**Finding a prescribed minimum direct gap within crystals of space group R3**

Using MS2 in GPAW, we calculate the minimum direct gap of one candidate after another from 11 crystals of space group R3 until one comes within 0.100 eV of 3.384 eV. All structures had first been relaxed with PBE, and the calculations were then done on them.

The candidates, with their known mean atomic mass, are listed in the following table.

| candidate | mean atomic mass (u) |
|---|---|
| AlGa2N3 | 35 |
| Nb2PbO6 | 54 |
| MgCdSn2O6 | 47 |
| Li2TaNbO6 | 38 |
| LuAl2GaO6 | 39 |
| AlGa2P3 | 43 |
| Ta2PbO6 | 74 |
| Al2GaInO6 | 33 |
| Li2TaNbSe6 | 76 |
| GaIn3S6 | 61 |
| AlGa2As3 | 65 |

Among crystals of space group R3, a higher mean atomic mass has mostly gone together with a smaller minimum direct gap in earlier results, and this is used to choose among the candidates.

1. For the first candidate, AlGa2As3, the minimum direct gap comes out at 0.924 eV.
2. That is too low, so the next candidate is a crystal with a lower mean atomic mass: AlGa2N3, whose mean atomic mass is 35 u. It gives 2.576 eV.
3. The result is below the target. We therefore move to a lower mean atomic mass and take Al2GaInO6 (33 u), which gives 3.345 eV.

This is the crystal that was sought, so the search stops after three runs.